We look for the share of C replaced by B that brings the lattice parameter b of Si3Ge2C (Cm) to 3.507 Å, to within 0.002 Å, with MACE-MPA-0 calculations run in MACE 0.3.16. The available settings are 0, 8.33, 16.67 and 25 %, and no others.

At 16.67 %, the first result is 3.488 Å. That is too low, and one run does not show which way to go, so a second run follows at 8.33 %: 3.477 Å.

A linear estimate based on the last two runs gives about 31.1 %. The closest setting available is 25 %, with 3.506 Å. The result is close enough to 3.507 Å, and the search ends here.